On the share of In replaced by Sc at which In2O3 (R-3c) attains a set shear modulus

The share of In replaced by Sc is to be found at which In2O3 (R-3c) has a shear modulus of 62 GPa, within 1 GPa. Calculations are done with MACE-MPA-0 in MACE. No settings other than 0, 25, 50, 75 and 100 % are available for runs.

A first run at 100 % gives 83 GPa. An extreme setting was used first and produced a result above the target. Only one side of the range is left to search. 75 % gave 76 GPa. A linear estimate from the last two runs puts the target near 25 %. The closest setting available is 25 %, which gives 65 GPa. A straight line through the last two runs reaches the target at about 11 %. The nearest available setting, 0 %, gives 62 GPa. This is close enough to the target. The search was completed in four runs.